## Which strain along [110] under uniaxial stress gives PtGe3TeSe3 (P4/mmm) the transverse strain we want?

At which strain along [110] under uniaxial stress does the transverse strain of PtGe3TeSe3 (P4/mmm) reach -0.3 %, to within 0.1 %? Calculations with r2SCAN in VASP 6.6.1 can answer that. Here the choice is restricted: a run can be set up at -2, -1, +1 and +2 %, but nowhere else.

To begin with, a calculation at -2 % yields 0.6 %. The result so far is too high, and physics points the way: a crystal that is stretched in one direction usually shrinks across it. Moving accordingly to -1 % gives 0.3 %. The last two points, joined by a straight line, suggest about +1.0 %. Taking the nearest setting, +1 %, the result is -0.3 %. That is within the tolerance, so the search ends after three runs.